We have 10 films that contain scandium. We want one whose ionisation energy is 3.15 eV, give or take 0.04 eV. The ionisation energy comes from PW91 calculations in SIESTA, one crystal after another. The atomic positions and cells were first relaxed with PBE.

Earlier calculations give the band gap of each candidate:

```
candidate,crystal structure,film,band gap (eV)
ScAlInN3(11-20),P3m1,7.9 Å,0.3
YScInN3(010),Imm2,7.1 Å,1.2
Sc2Se3(010),Pnma,7.6 Å,1.6
ScN(001),rock salt,4.5 Å,0.5
Sc3Al2GaN6(11-20),–,"9 Å, Ga at the surface",1.0
ScAlN2(11-20),–,"9 Å, Al at the surface",1.0
Sc3Al2InN6(11-20),–,"9 Å, In at the surface",0.5
Sc3Al2BN6(11-20),–,"9 Å, B at the surface",0.8
Sc2GaN3(10-10),P-3m1,10.9 Å,1.0
Sc3AlN4(11-20),R-3m,7.8 Å,0.2
```

Earlier results for films that contain scandium show that a larger band gap mostly goes with a higher ionisation energy. This guides the choice. We calculate Sc2GaN3(10-10) first. It gives 4.08 eV. This is too high. So the next crystal should have a smaller band gap. We take ScN(001), with band gap 0.5 eV. It gives 3.13 eV. So the search ends with this crystal, close enough to 3.15 eV.